**Li2NbSe2 (P-4m2): finding the right biaxial strain in the (001) plane for a target volume per atom**

This search looks for the biaxial strain in the (001) plane that brings the volume per atom of Li2NbSe2 (P-4m2) to 20.84 Å³ (tolerance 0.03 Å³). Calculations use rSCAN in VASP. The available settings are limited to 0, +0.8, +1.6 and +2.4 %, and the answer must be sought among these.

Run 1 at 0 % gives 20.48 Å³.

+0.8 % is the next setting to try, since the current value is too low and stretching a crystal usually gives it more volume. It comes out at 20.64 Å³.

From a straight line through the two latest results, the target should be near +1.80 %. At +1.6 %, the closest option, the result is 20.82 Å³.

This falls within the tolerance of the target, and the search ends after three runs.

Here are all the runs from above, in the order they were made:

```
strain (%),volume per atom (Å³)
0,20.48
0.8,20.64
1.6,20.82
```